Calculations with HSE06@PBE in GPAW were used to find the biaxial strain in the (0001) plane that brings the minimum direct gap of Mo2Se3S (P3m1) to 1.43 eV within 0.02 eV. The calculations used crystal structures that had been relaxed with rev-vdW-DF2. The computed settings are restricted to 0, +1, +2 and +3 %.

The initial calculation at 0 % yields 1.75 eV.

A value that is too high at the very end of the range leaves only the settings on one side to be tried, and the search accordingly moved to +2 %, where the result was 1.52 eV.

The last two results, connected by a straight line, meet the target at about +2.8 %. At +3 %, the closest available setting, the result is 1.42 eV.

This value lies within the tolerance of the target, and the search stops here.